The target is a volume per atom of 15.58 Å³, within 0.80 Å³. There are 13 crystals of space group P6_3/mcm to choose from. Candidates are calculated one by one, using PBE in VASP.

For each candidate, the mean atomic mass is known in advance. It is shown below.

```
candidate    mean atomic mass (u)
Hf5CoBi3                   175.37
Zr5FeSb3                    97.47
Mn5Si3                      44.87
La5NiPb3                   152.76
Ta5FeBi3                   176.39
Hf5CoSn3                   145.28
Hf5NiSb3                   146.27
Hf5FeBi3                   175.03
Ti3Fe2Si3                   42.44
La5Sn3                     131.33
Hf2Ti3GaNi3                 82.93
Ta3SnS6                     85.39
Cr3Ni2Ge3C                  55.92
```

The choice is guided by earlier results. In crystals of space group P6_3/mcm, the mean atomic mass and the volume per atom mostly rise together. A higher mean atomic mass points to a larger volume per atom.

First comes Zr5FeSb3. Its result is 20.86 Å³. This lies above the target. A lower mean atomic mass should help. Cr3Ni2Ge3C is taken next, with a mean atomic mass of 55.92 u. The result is 11.83 Å³. The last two results define a straight line. That line meets the target at a mean atomic mass near 73.17 u. So Hf2Ti3GaNi3 is next, at 82.93 u. It yields 16.04 Å³. The value lies within the tolerance. The crystal we wanted has been found.